Among 8 crystals that contain indium, I looked for one with an elastic constant C11 of 155.8 GPa, within 6.0 GPa. I calculated the elastic constant C11 with SevenNet-l3i5 in SevenNet, one candidate at a time. Each candidate's volume per atom is known from earlier calculations and is given in the following table.

```json
[
  {"candidate": "In2GeSnO6", "structure": "R3", "volume per atom (Å³)": 13.25},
  {"candidate": "InCoAu2Sb", "structure": "P3m1", "volume per atom (Å³)": 21.15},
  {"candidate": "GaInBAs3", "structure": "P3m1", "volume per atom (Å³)": 21.97},
  {"candidate": "MgGaInO4", "structure": "R3m", "volume per atom (Å³)": 12.07},
  {"candidate": "Al3Ga2In2P7", "structure": "I-4m2", "volume per atom (Å³)": 22.37},
  {"candidate": "In6AsN5", "structure": "P31m", "volume per atom (Å³)": 17.84},
  {"candidate": "AlIn4P5", "structure": "R3m", "volume per atom (Å³)": 25.27},
  {"candidate": "AlInO3", "structure": "R32", "volume per atom (Å³)": 10.90}
]
```

I chose candidates using a trend from earlier results for crystals that contain indium. Within this group, a larger volume per atom is mostly accompanied by a lower elastic constant C11.

First I calculated AlInO3 and got 333.4 GPa.

The value lies above the target, so I went on to GaInBAs3, whose volume per atom is larger (21.97 Å³). It gave 73.4 GPa.

The last two results place the target at a volume per atom of about 18.46 Å³ on a straight line. Nearest among the remaining crystals is In6AsN5 (17.84 Å³), which gave 153.8 GPa.

Since this result is within the tolerance, I stopped here. This is the crystal the search was for.